Using GPAW with PBEsol, runs at several values of the pressure are made until the density of Ga6AgIr (P-6m2) is within 0.030 g/cm³ of 9.022 g/cm³. Runs are available only at the following settings: 0, 2, 4 and 6 GPa.

The first calculation is done at 0 GPa and comes out at 8.674 g/cm³.

At this point the value is too low. We know that pressure raises the density. Following that, the next choice is 2 GPa, and the result is 8.860 g/cm³.

A linear estimate based on the last two runs suggests 3.7 GPa. Since 4 GPa is the nearest setting available, that is where the next run goes. It gives 9.027 g/cm³.

That falls within the tolerance, which completes the search in three runs.